For Cs2Ni3P2I2 (Fmm2), a mean nearest-neighbour distance of 2.5925 Å is wanted, within 0.0007 Å. The biaxial strain in the (100) plane that gives it is found from PBEsol calculations in VASP. No settings other than -1, -0.5, 0, +0.5 and +1 % can be used for the runs.

The first run is made at 0 %. It gives 2.5894 Å.

The present value is too low. The side to search is set by a known relation: stretching a crystal usually moves its atoms apart. Accordingly +0.5 % is used. It yields 2.5928 Å. This is within the tolerance, and the search ends.